The task is to determine the biaxial strain in its plane that brings the band gap of GeS (single layer) to 1.84 eV, allowing a deviation of 0.02 eV. Each run is a PBE calculation in FLEUR. Consider only -2, -1, 0, +1 and +2 %, since runs at any other setting are not possible here.

The first run, at 0 %, gives 1.72 eV.
Since the value is too low and one run does not fix the direction, a second point is taken at −2 %. It gives 1.40 eV.
Drawing a straight line through the last two results puts the target near +0.8 %. The closest setting available is +1 %. It gives 1.83 eV.
This lies within the tolerance, and the search ends.